We want the biaxial strain in the (0001) plane at which MgCdSiGeO6 (R3) has a mean nearest-neighbour distance of 1.853 Å, to within 0.003 Å. The runs use PBEsol in VASP. The available settings are -3, -1.5, 0, +1.5 and +3 %. There are no runs at any other setting.

First run, at 0 %: 1.876 Å. Current value: too high. The physics says that stretching a crystal usually moves its atoms apart, so the next setting is −1.5 %, and it yields 1.863 Å. On a straight line through the last two results, the target sits at about −2.7 %. At −3 %, the nearest setting, we get 1.851 Å. That meets the target of 1.853 Å within the tolerance, which ends the search.